### Setting biaxial strain in the (100) plane to obtain a target minimum direct gap for Li2TaNbO6 (C2)

This search looked for the biaxial strain in the (100) plane that brought the minimum direct gap of Li2TaNbO6 (C2) to 3.882 eV, with a tolerance of 0.007 eV, using PBE in SIESTA 5.4.2. Structural relaxation had been done earlier with PBEsol, and those structures were used as input. The workflow allowed runs at -1, -0.5, 0, +0.5 and +1 % and at no other settings.

The search began at 0 %, which gave 3.814 eV. The result was too low. With only one point, the direction was unknown, so -0.5 % was tried next, and it gave 3.775 eV. From the last two runs, a linear estimate placed the target near +0.87 %. The nearest available setting, +1 %, gave 3.880 eV. With the result within the tolerance around the target of 3.882 eV, the search was complete after three runs.

The complete set of runs, in the order they were submitted, is given in the table that follows.

```
strain (%)  minimum direct gap (eV)
0                             3.814
-0.5                          3.775
1                             3.880
```